For Li2HfWO6 (C2), the band gap depends on the strain along [001] under uniaxial stress. The aim is a band gap of 5.23 eV, within 0.01 eV. We calculate it with HSE06@PBE in GPAW 26.7.0. A prior relaxation with PBE provided the crystal structures. Calculations are available only at the following settings: -1.6, -0.8, 0, +0.8 and +1.6 %.

The first setting is 0 %. It gives 5.26 eV. The value is above the target. The direction to move is not yet known, so we try +0.8 %. The result is 5.29 eV. A straight line through the last two runs reaches the target at about -0.80 %. The nearest available setting is -0.8 %. It gives 5.23 eV. The result is close enough to 5.23 eV. The search is complete after three runs.